# Target effective electron mass within crystals that contain bismuth

Using rSCAN in VASP 6.6.1, candidates from 9 crystals that contain bismuth are calculated in turn to find an effective electron mass of 0.36 mₑ, within 0.01 mₑ.

The candidates, with band gap as known from earlier calculations:

| candidate | structure | band gap (eV) |
|---|---|---|
| Ta4Fe4Bi3Sb | P-43m | 1.1 |
| BiTeF | P6_3mc | 1.4 |
| GaInBi2O6 | P-6m2 | 1.6 |
| Ta2Fe2BiSb | P-4m2 | 1.1 |
| LiBiO3 | R-3 | 1.6 |
| TaPb2BiO6 | Amm2 | 1.9 |
| Ta4Fe4BiSb3 | P-43m | 1.0 |
| Ag6BiPS6 | R3 | 1.3 |
| LaBiTe2F2 | P3m1 | 1.2 |

For crystals that contain bismuth, earlier calculations found a larger effective electron mass mostly where the band gap is larger. The next candidate is picked on that basis.

1. Starting with GaInBi2O6: 0.40 mₑ.
2. That is too high, so the next candidate should have a smaller band gap: Ag6BiPS6, with 1.3 eV, which gives 0.43 mₑ.
3. The result for Ag6BiPS6 moved away from the target, against the rule of thumb, so the band gap is not all that counts. The search goes on. Since the value is too high, Ta4Fe4Bi3Sb is tried next for its smaller band gap of 1.1 eV. It gives 0.38 mₑ.
4. Following a straight line through the last two results, a band gap of about 1.0 eV should fit. Ta4Fe4BiSb3, with 1.0 eV, is the nearest remaining and gives 0.36 mₑ.

This is the crystal sought, and the search ends.